Finding the pressure at which MgSiO3 (Cmcm) reaches a set median optical transition energy

Goal: the pressure at which the median optical transition energy of MgSiO3 (Cmcm) reaches 14.441 eV, within 0.010 eV. Calculations use r2SCAN in VASP. Calculations can be done for 0, 1.5, 3 and 4.5 GPa and for no other settings.

The first run is at 3 GPa. It gives 14.604 eV. This is too high. One run does not show which way to go, so a second run is made at 1.5 GPa. It gives 14.524 eV. The last two points on a straight line give about -0.1 GPa for the target. The run goes to 0 GPa, the nearest option, and gives 14.441 eV. The value is within the tolerance. The target was 14.441 eV. Runs made: three runs.